The question is this. At which pressure does the change in volume per atom of TiS2 (Fd-3m) reach −9.4 %, within 0.4 %? We answer it with calculations using PBE in GPAW. Not every setting can be computed. The runs are limited to 2, 4, 6 and 8 GPa.

Our first run is at 8 GPa. It yields −11.9 %.

The opening run, at one extreme of the settings, fell short of the target. Because of this, only settings on one side are left. We try 4 GPa next and obtain −7.0 %.

Following the straight line through the last two runs leads to about 6.0 GPa. So the next run is at 6 GPa, which yields −9.6 %.

This is within the tolerance of the target, so the search ends after three runs.